Using LDA in FLEUR, we search for the biaxial strain in the (0001) plane at which the minimum direct gap of SnSeS (P3m1) equals 0.763 eV within 0.030 eV. For the geometry, we used structures that had already been relaxed with PBE+D3(BJ). The available runs cover 0, +1, +2 and +3 %, and no other settings.

At 0 %, the first calculation gives 0.990 eV.

With +2 %, the next run gives 0.532 eV. This is the only direction left, because the first run used the last setting at one end of the range and its value was too high.

Drawing a straight line through the last two results, we expect the target at about +1.0 %. We run at the closest available setting, +1 %, and get 0.752 eV.

We are within the tolerance now, so the search stops here after three runs.